A target uniaxial stress of 1.548 GPa, with a tolerance of 0.200 GPa, is set for Mg2CuO3 (Immm). The required strain along [010] under uniaxial stress is located by calculations with MACE-MPA-0 in MACE 0.3.16. Calculations can be carried out at -1.6, -0.8, +0.8 and +1.6 % and at no other settings.

The first run, at -0.8 %, gives -1.318 GPa. The value obtained so far is too low. Since more stretching needs more tensile stress, +1.6 % was run next, and 2.228 GPa was obtained.

A straight line through the last two runs reaches the target at about +1.14 %. The nearest available setting, +0.8 %, gives 1.176 GPa. Between the adjacent settings +0.8 % and +1.6 % the result passes 1.548 GPa, but neither run is within the tolerance. The search therefore ends with no setting found. 1.176 GPa, for +0.8 %, is the closest value, and a straight line between the two results reaches 1.548 GPa at about +1.08 %.